**Selection of a crystal from crystals of four elements by its effective electron mass**

The question is which of 12 crystals of four elements has an effective electron mass of 0.43 mₑ, within 0.03 mₑ. The effective electron mass is calculated for one candidate at a time with LDA in FLEUR. The crystal structures had been relaxed beforehand with PBE, a different method from the one used here.

Earlier calculations provide band gap for all candidates, as summarised below.

| candidate | band gap (eV) |
|---|---|
| Mg2PbSe2S (P-3m1) | 0.98 |
| ScAlAg2O4 (P-3m1) | 1.50 |
| MgZnAl4O8 (F-43m) | 4.24 |
| ScAl2BiO6 (R3) | 2.91 |
| La2AlGaO6 (R-3) | 4.26 |
| RbPbI2Br (P4/mmm) | 1.37 |
| LiYSeO (P3m1) | 1.29 |
| LiTa2AgO6 (Cmmm) | 1.57 |
| K6IBrO2 (P4/mmm) | 0.77 |
| MgCd2Se2S (Imm2) | 0.95 |
| ZnAl4CdO8 (F-43m) | 3.02 |
| KNaZn2F6 (Fm-3m) | 3.27 |

The choice was guided by a trend seen in earlier results for crystals of four elements: a larger band gap mostly comes with a larger effective electron mass.

Starting with ZnAl4CdO8, a value of 0.32 mₑ is found.

Too low a value is obtained, so the search moves to a larger band gap. KNaZn2F6, at 3.27 eV, gives 0.44 mₑ.

The result lies within tolerance, so this is the crystal being searched for.